Among 12 crystals of space group P-3m1, one with a density of 6.69 g/cm³ is sought. The tolerance is 0.20 g/cm³. Calculations use PBE in VASP and cover one candidate per run.

For each candidate, the mean atomic mass is already known. It is given below.

| candidate | mean atomic mass (u) |
|---|---|
| AgSnCl2 | 74 |
| MgCdSe2 | 74 |
| Hf2AlN3 | 71 |
| RuSi4 | 43 |
| Ho4S | 138 |
| Si2Bi2Te | 120 |
| RuSi6 | 39 |
| Ti2Cl | 44 |
| LuSiN2 | 58 |
| Sr2BN | 50 |
| Al2BAs2 | 43 |
| Na2Al2O | 23 |

For crystals of space group P-3m1, earlier results link the mean atomic mass to the density. A higher mean atomic mass mostly means a higher density. Candidates are chosen accordingly.

First, Sr2BN is tried. Its density is 3.78 g/cm³. Since the value is too low, AgSnCl2 follows. Its mean atomic mass of 74 u is higher. The calculation gives 4.52 g/cm³. The value lies below the target. So the next candidate should have a higher mean atomic mass. Si2Bi2Te is chosen, at 120 u. Its result is 6.58 g/cm³. The tolerance is met. This crystal is the result of the search.